Adjusting the biaxial strain in the (001) plane to reach a target strain normal to the plane in Sr3Ru2SnO9 (Cmmm)

Using MACE-MPA-0 in MACE 0.3.16, I searched for the biaxial strain in the (001) plane at which the strain normal to the plane of Sr3Ru2SnO9 (Cmmm) equals 0.942 %, within a tolerance of 0.100 %. Runs are possible only at the following settings: -1.5, -0.75, +0.75 and +1.5 %.

The first run, at +1.5 %, gave -1.313 %. With the result too low, I relied on the fact that a crystal that is stretched in a plane usually gets thinner across it. That points towards -0.75 %, which gave 0.677 %. This was a step in the right direction but not a sufficient one, so I went on to -1.5 %. It gave 1.392 %. Neither -1.5 % nor -0.75 % gives a result within the tolerance, although these two settings are neighbours and their results lie on either side of 0.942 %. Of the two, -0.75 % comes closest with 0.677 %. Interpolating linearly between them would put 0.942 % at about -1.03 %.